For Si5Ge6Sn (Pm), we search for the share of Ge replaced by C that brings the volume per atom to 16.6 Å³, accepting any result within 0.6 Å³. All runs use PET-MAD-S 1.6 in UPET. Runs are available at 0, 16.7, 50, 83.3 and 100 % and at no other settings.

Starting at 0 %, we get a result of 22.5 Å³. With the first run at a limit of the range and its value too high, the remaining choices all lie on one side. The run at 50 % yields 16.4 Å³. This is within the tolerance, so the search is complete.